Using r2SCAN in GPAW 26.7.0, we looked for the strain along [11-20] under uniaxial stress at which the transverse strain of Mg3Sb2 (P-3m1) equals −0.3 % to within 0.1 %. The settings open to us are -2, -1, +1 and +2 %, and no runs are possible in between.

A first run at −2 % comes out at 0.7 %.

Our current value is too high. Physics points the way here: a crystal that is stretched in one direction usually shrinks across it. Following that, we moved to −1 % and obtained 0.3 %.

The linear estimate from the last two runs is about +0.5 %. The closest setting we can use is +1 %, which yields −0.3 %.

This is within the tolerance, so +1 % is the answer, with a value of −0.3 %.

Taken together, the calculations above make up the following sequence of runs.

| strain (%) | transverse strain (%) |
|---|---|
| −2 | 0.7 |
| −1 | 0.3 |
| 1 | −0.3 |